### A search among films that contain mercury for a given ionisation energy

The question is which of 11 films that contain mercury has an ionisation energy of 5.94 eV, within 0.04 eV. The ionisation energy is calculated with PBEsol in the unnamed code, one candidate at a time. The mean nearest-neighbour distance of each candidate, known from earlier calculations, is listed below.

| candidate | crystal structure | film | mean nearest-neighbour distance (Å) |
|---|---|---|---|
| Be2CdHgS4(11-20) | P3m1 | 5.6 Å | 2.20 |
| ZnCd2HgO4(11-20) | P3m1 | 8.7 Å | 2.04 |
| BeCdHgSe3(11-20) | P3m1 | 4.1 Å | 2.36 |
| Zn2CdHg3Se3S3(10-10) | P31m | 12.4 Å | 2.41 |
| ZnHgSeS(11-20) | R3m | 8.1 Å | 2.36 |
| ZnHg4Te4Se(11-20) | R3m | 6.7 Å | 2.67 |
| ZnHg3Te2Se2(010) | Cm | 8.7 Å | 2.56 |
| HgTe(110) | zinc blende | 11.6 Å | 2.78 |
| ZnCd2Hg3Te3S3(010) | Cm | 19.5 Å | 2.51 |
| Zn3Hg2S5(11-20) | R3m | 5.9 Å | 2.33 |
| MgCdHg3S5(100) | Imm2 | 6.2 Å | 2.46 |

For films that contain mercury, earlier results show that a larger mean nearest-neighbour distance mostly goes with a lower ionisation energy, and this guides the choice.

The calculation for ZnCd2Hg3Te3S3(010), taken first, yields 5.18 eV. Since the result is too low, Be2CdHgS4(11-20) is taken next, with its smaller mean nearest-neighbour distance of 2.20 Å. It gives 6.01 eV. Since the result is too high, Zn3Hg2S5(11-20) is taken next, with its larger mean nearest-neighbour distance of 2.33 Å. It gives 5.96 eV. The result for Zn3Hg2S5(11-20), 5.96 eV, lies within the tolerance, and the search ends after three runs.